## Selecting from crystals that contain tungsten on the basis of formation energy

The aim is to identify, from 12 crystals that contain tungsten, a crystal whose formation energy equals −0.3506 eV/atom with a tolerance of 0.0300 eV/atom. Candidates are calculated one after another with PBE+D3(BJ) in GPAW. For each candidate, the mean atomic mass is available in advance and is shown below.

| candidate | structure | mean atomic mass (u) |
|---|---|---|
| TaW2MoS8 | P1 | 75 |
| Re3WSe4S4 | P-6m2 | 99 |
| Ta2W2SeS7 | P3m1 | 86 |
| ReWSe4 | Cm | 114 |
| ReWSe4 | Pm | 114 |
| ReW3Se4S4 | R3m | 98 |
| Re3WSe5S3 | Pm | 103 |
| TiNbW2Se8 | P3m1 | 95 |
| Ta2W2Se3S5 | Cm | 94 |
| VW3Se4S4 | P-6m2 | 87 |
| NbWTe2S2 | P3m1 | 99 |
| W2Sn2Se5S3 | P3m1 | 91 |

Previous results for crystals that contain tungsten reveal a positive correlation: those with a higher mean atomic mass mostly exhibit a higher formation energy. This informs the order of evaluation.

1. The initial calculation, for Re3WSe5S3, returns a formation energy of −0.3881 eV/atom.
2. As this falls short of the target, a crystal with a higher mean atomic mass is chosen next: ReWSe4 (Cm), with 114 u, which gives −0.3405 eV/atom.

Agreement with −0.3506 eV/atom is achieved within the tolerance, identifying this crystal as the one sought.